### Searching crystals that contain indium for a target minimum direct gap

The question is which of 10 crystals that contain indium has a minimum direct gap of 1.74 eV, to within 0.07 eV. We answer it with G0W0@PBE calculations in VASP 6.6.1, one candidate at a time. Before these calculations, the crystal structures are relaxed with PBEsol. The following table gives the mean atomic mass of each candidate, available before the search.

| candidate | structure | mean atomic mass (u) |
|---|---|---|
| ScGa2InO6 | R3 | 40 |
| InTlS2 | P6_3/mmc | 96 |
| AlGa2In3P6 | P31m | 58 |
| ScAlInN3 | Imm2 | 38 |
| GaIn3O6 | R3 | 51 |
| ScAl2InN4 | P4mm | 34 |
| SrIn2P2 | P6_3/mmc | 76 |
| Ga2InAsP2 | Imm2 | 65 |
| ScInN2 | R-3m | 47 |
| ScInN2 | R3m | 47 |

We rely on earlier results for crystals that contain indium, in which a higher mean atomic mass mostly accompanies a smaller minimum direct gap, to select among the candidates.

1. The first candidate, ScInN2 (R-3m), gives 3.32 eV.
2. The value exceeds the target, and we choose SrIn2P2, whose mean atomic mass is higher at 76 u. It gives 0.87 eV.
3. A linear estimate from the last two points suggests a mean atomic mass near 66 u. The closest remaining candidate is Ga2InAsP2, at 65 u, giving 1.49 eV.
4. The last two results place the target at a mean atomic mass of about 61 u on a straight line. Nearest among the remaining crystals is AlGa2In3P6 (58 u), which gave 1.74 eV.

With this result, the search finds the crystal that matches the target of 1.74 eV.